The goal is a maximum zone-centre phonon frequency without LO shift of 295.2 cm⁻¹, within 20.0 cm⁻¹. The candidates are 13 crystals that contain germanium. We compute them one by one using PET-OMat-S in UPET 0.3.1. From earlier calculations, we already know the bulk modulus of each candidate. Here they are.

<table>
<tr><th>candidate</th><th>structure</th><th>bulk modulus (GPa)</th></tr>
<tr><td>Pt2SiGe</td><td>P2_1/m</td><td>154</td></tr>
<tr><td>Ge4Te2SeS</td><td>P2/m</td><td>49</td></tr>
<tr><td>Ni3Pt3SiGe2</td><td>Pm</td><td>174</td></tr>
<tr><td>ZrCoGe2</td><td>Pmc2_1</td><td>116</td></tr>
<tr><td>Ge2Pb3C</td><td>I-4m2</td><td>47</td></tr>
<tr><td>ZrHfGe2O8</td><td>P422</td><td>220</td></tr>
<tr><td>GeSnO4</td><td>Cmmm</td><td>186</td></tr>
<tr><td>Ge5SnN8</td><td>I-4</td><td>164</td></tr>
<tr><td>FeSiGe</td><td>Ima2</td><td>142</td></tr>
<tr><td>La2NiGeO6</td><td>P4/mmm</td><td>167</td></tr>
<tr><td>VGeSnC</td><td>P-4m2</td><td>76</td></tr>
<tr><td>SiGe</td><td>Pmma</td><td>72</td></tr>
<tr><td>TiNiGePb</td><td>Pmn2_1</td><td>65</td></tr>
</table>

We can lean on earlier results for crystals that contain germanium. In those, the maximum zone-centre phonon frequency without LO shift is mostly higher where the bulk modulus is higher. So we pick candidates with that in mind.

1. Take Ge4Te2SeS first. It gives 172.4 cm⁻¹.
2. We fell short. So we pick VGeSnC, which has a higher bulk modulus of 76 GPa. The result is 601.8 cm⁻¹.
3. A linear estimate from the last two points says the bulk modulus should be about 57 GPa. The closest remaining candidate is TiNiGePb, with 65 GPa. Its result is 282.1 cm⁻¹.

That is close enough to the target. This crystal is the one, and it took three runs to find.